## Screening films with (11-20) faces for a set ionisation energy

Among 9 films with (11-20) faces, we are looking for one whose ionisation energy is 5.2 eV, to within 0.1 eV. Each candidate is calculated in turn with r2SCAN in GPAW.

For each candidate, the band gap is already known from earlier calculations. The values are collected in the following table.

```json
[
  {"candidate": "HfSiC2(11-20)", "crystal structure": "R3m", "film": "9.9 Å", "band gap (eV)": 1.03},
  {"candidate": "GaAlAs2(11-20)", "crystal structure": "P3m1", "film": "16.0 Å", "band gap (eV)": 1.49},
  {"candidate": "Zn2CdSe3(11-20)", "crystal structure": "P3m1", "film": "8.2 Å", "band gap (eV)": 2.11},
  {"candidate": "RbYS2(11-20)", "crystal structure": "R-3m", "film": "4.1 Å", "band gap (eV)": 3.49},
  {"candidate": "SrAlSnH(11-20)", "crystal structure": "P3m1", "film": "6.7 Å", "band gap (eV)": 0.24},
  {"candidate": "K4HgP2(11-20)", "crystal structure": "R-3m", "film": "8.4 Å", "band gap (eV)": 0.64},
  {"candidate": "SrGaSiH(11-20)", "crystal structure": "P3m1", "film": "8.3 Å", "band gap (eV)": 0.78},
  {"candidate": "PbS(11-20)", "crystal structure": "P6_3mc", "film": "6.2 Å", "band gap (eV)": 1.41},
  {"candidate": "GeSnTeSe(11-20)", "crystal structure": "R3m", "film": "8.4 Å", "band gap (eV)": 0.95}
]
```

Earlier results for films with (11-20) faces show that those with a larger band gap mostly have a higher ionisation energy as well. We use this to guide the choice among the candidates.

Starting with GaAlAs2(11-20), we find an ionisation energy of 5.4 eV. That is too high, so next we take a crystal with a smaller band gap: PbS(11-20), whose band gap is 1.41 eV. It gives 5.2 eV. This is the crystal that meets the target, found after two runs.